The aim is to find the biaxial strain in the (0001) plane at which the mean nearest-neighbour distance of Al2AsP (R-3m) reaches 2.594 Å, within 0.002 Å. This is determined by calculations with revPBE in GPAW. Runs can be carried out at -1, 0, +1 and +2 % only.

The first run, at 0 %, gives 2.582 Å. The present value is too low. As stretching a crystal usually moves its atoms apart, the appropriate next setting is +2 %. The calculation at this setting gives 2.604 Å. From the last two points, a linear estimate puts the target at roughly +1.1 %. Using +1 %, the nearest available setting, the calculation gives 2.593 Å. This result is within the tolerance, and the search ends after three runs.